We search 11 crystals that contain tantalum for a product of resistivity and mean free path of 6.8 ×10⁻¹⁶ Ω m², within 0.3 ×10⁻¹⁶ Ω m², calculating one candidate after another with PBEsol in the unnamed plane-wave code. For each candidate, the volume per atom is already known from earlier calculations, as listed here.

<table>
<tr><th>candidate</th><th>volume per atom (Å³)</th></tr>
<tr><td>Ta2Ag (CdI2 type)</td><td>17.5</td></tr>
<tr><td>TiTaW2 (Heusler)</td><td>16.0</td></tr>
<tr><td>TaNbW2 (Heusler)</td><td>16.5</td></tr>
<tr><td>TaV2MoGe2 (P4mm)</td><td>14.6</td></tr>
<tr><td>Hf2TaC3 (P-3m1)</td><td>11.7</td></tr>
<tr><td>HfTaVN3 (P-6)</td><td>10.8</td></tr>
<tr><td>TaW2C3 (P-6m2)</td><td>10.6</td></tr>
<tr><td>TaAl2 (I4/mmm)</td><td>16.4</td></tr>
<tr><td>TaWSi (P3m1)</td><td>16.2</td></tr>
<tr><td>TaSiC2 (R-3m)</td><td>9.7</td></tr>
<tr><td>TaAlWMo (F-43m)</td><td>15.8</td></tr>
</table>

We can use what is known for crystals that contain tantalum. In earlier results, those with a larger volume per atom mostly had a smaller product of resistivity and mean free path, so that is how we pick.

1. The first candidate is TiTaW2, and its product of resistivity and mean free path comes out as 4.7 ×10⁻¹⁶ Ω m².
2. That is too low, so the next pick has a smaller volume per atom: TaAlWMo, at 15.8 Å³. It gives 6.7 ×10⁻¹⁶ Ω m².

So this crystal is the one we were looking for.